Which of the crystals of space group Pmm2 that contain silicon has the wanted density?

Which of 9 crystals of space group Pmm2 that contain silicon has a density of 8.086 g/cm³, within 0.100 g/cm³? We calculate the density for one candidate at a time with PBE in CP2K.

The table below lists the known mean atomic mass of each candidate.

| candidate | mean atomic mass (u) |
|---|---|
| HfTi2MoSi4 | 60.3 |
| ZrTiTa2Si4 | 76.7 |
| Ti2Ni3PdSi2 | 54.3 |
| TiV2MoSi8 | 39.2 |
| HfTi2VSi4 | 54.7 |
| Ni2PtSi2Ge | 73.5 |
| NbMoSiC | 57.2 |
| ZrTa3Si4 | 93.3 |
| Zr2TiTaSi4 | 65.5 |

Earlier results for crystals of space group Pmm2 that contain silicon show that those with a higher mean atomic mass mostly have a higher density, and we use this to guide the choice.

The first candidate is TiV2MoSi8, and its density comes out as 4.718 g/cm³.

The value is too low. ZrTiTa2Si4 has a higher mean atomic mass, namely 76.7 u, so it comes next, giving 7.903 g/cm³.

The result is below the target, so we pick a crystal with a higher mean atomic mass. ZrTa3Si4, at 93.3 u, gives 9.382 g/cm³.

The results so far and the rule that guided the search indicate that the crystal we are after should have a mean atomic mass between 76.7 u and 93.3 u. None of the untried candidates falls in that range, so the search ends here without a match. The closest result was that of ZrTiTa2Si4, at 7.903 g/cm³.